We search among 13 crystals that contain zirconium for one with a longitudinal speed of sound of 5.09 km/s within 0.06 km/s, computing one candidate at a time with r2SCAN in the unnamed plane-wave code.

Earlier calculations give the volume per atom for every candidate, as the following table shows.

| candidate | structure | volume per atom (Å³) |
|---|---|---|
| Ba3Zr2O7 | I4/mmm | 16.1 |
| ZrGe2SnO8 | P-1 | 10.0 |
| ZrSO | P2_13 | 15.6 |
| Zr2TeSe | Amm2 | 22.1 |
| Zr2HfN3 | I4/mmm | 11.9 |
| Ba2ZrHfO6 | P4/mmm | 14.7 |
| Zr3AlN | Cmcm | 17.5 |
| Zr3HfAl2C2 | P3m1 | 17.2 |
| Zr3HfN4 | Cmmm | 11.9 |
| ZrCoP2 | P4/nmm | 14.3 |
| Zr3MoN4 | P-6m2 | 11.5 |
| ZrHfGe2O8 | I-4 | 10.4 |
| ZrAl3 | Cu3Au type | 17.0 |

Among crystals that contain zirconium, a larger volume per atom has mostly gone together with a lower longitudinal speed of sound in earlier results, and the search makes use of this.

1. For ZrCoP2, the first candidate, we obtain a longitudinal speed of sound of 6.85 km/s.
2. The result lies above the target. We move to a larger volume per atom and choose Zr2TeSe (22.1 Å³), which yields 5.12 km/s.

The value meets the target of 5.09 km/s within the tolerance, so this crystal is the one we want.